### Finding the share of Sc replaced by Pb that gives Sc2O3 (R-3c) a chosen distance to the site's neighbours

At which share of Sc replaced by Pb does the distance to the site's neighbours of Sc2O3 (R-3c) come to 2.4039 Å, within 0.0100 Å? This is answered with calculations using r2SCAN in the unnamed code. At settings other than 0, 3.57, 6.25 and 25 %, no runs could be done.

The first run, at 6.25 %, gives 2.3272 Å.

This lies below the target. To find out which way to go, a second run is made at 3.57 %, and it gives 2.3263 Å.

The direction was wrong. A run on the other side, at 25 %, gives 2.3997 Å.

The difference from the target is within the tolerance, and the search was complete after three runs.

The table below lists all runs described above, in the order in which they were made.

```
share replaced (%),mean distance to neighbours (Å)
6.25,2.3272
3.57,2.3263
25,2.3997
```